# Finding the biaxial strain in the (001) plane that gives ScInN2 (P-4m2) the wanted volume per atom

The goal is a volume per atom of 14.62 Å³ for ScInN2 (P-4m2), within 0.02 Å³. We change the biaxial strain in the (001) plane and calculate the volume per atom with PET-OMAD-S, using UPET. Pick the setting from this list: -2, -1, 0, +1 and +2 %. Other values cannot be run.

Run 1 is at 0 %. We get 14.84 Å³. The value so far is too high. Since stretching a crystal usually gives it more volume, we move to -1 %. It gives 14.74 Å³.

From the last two runs, a straight line points to about -2.2 %. We use -2 %, the nearest available setting. The result is 14.62 Å³. This is within the tolerance, so the search ends.